### Which of the crystals of space group P3m1 that contain sulfur has the band gap we need

Which of these 13 crystals of space group P3m1 that contain sulfur has a band gap of 1.09 eV, to within 0.09 eV? We work through them one at a time with SCAN in GPAW. Before these calculations, all structures had been relaxed with r2SCAN. The candidates and their known mean atomic mass are listed in the table below.

| candidate | mean atomic mass (u) |
|---|---|
| Cd3SeS2 | 80 |
| ScCuS2 | 43 |
| Cd2HgS3 | 87 |
| Cd3HgTe2S2 | 107 |
| HgPb3S4 | 119 |
| LiScS2 | 29 |
| CdPbSeS | 108 |
| Cd3HgS4 | 83 |
| Mg3HgS4 | 50 |
| Zn3SeS2 | 57 |
| Zn3HgTe2S2 | 90 |
| Zn3BeS4 | 42 |
| CdHgTeS | 118 |

For crystals of space group P3m1 that contain sulfur, earlier results show a band gap that is mostly smaller where the mean atomic mass is higher. We let this guide which candidate to try. We start with CdPbSeS, which gives 0.76 eV. That is too low, so next we take a crystal with a lower mean atomic mass: Zn3HgTe2S2, whose mean atomic mass is 90 u. It gives 0.00 eV. The value for Zn3HgTe2S2 moved the wrong way, which shows that the mean atomic mass is not the whole story. We keep going. Since we fell short, we look for a lower mean atomic mass. Mg3HgS4, at 50 u, gives 1.66 eV. Fitting a straight line to the last two results gives an estimated mean atomic mass of 64 u. Zn3SeS2, at 57 u, is the best match left. It yields 2.03 eV. This goes against our rule of thumb: Zn3SeS2 took us away from the target. So the mean atomic mass is only a rough guide, and the search goes on. To bring the value down we choose a higher mean atomic mass: Cd2HgS3 has 87 u and gives 0.67 eV. A straight line through the last two results puts the target at a mean atomic mass of about 78 u. Of the candidates left, Cd3SeS2 comes nearest (80 u), and it gives 1.06 eV. That meets the target of 1.09 eV within the tolerance, and the search stops here.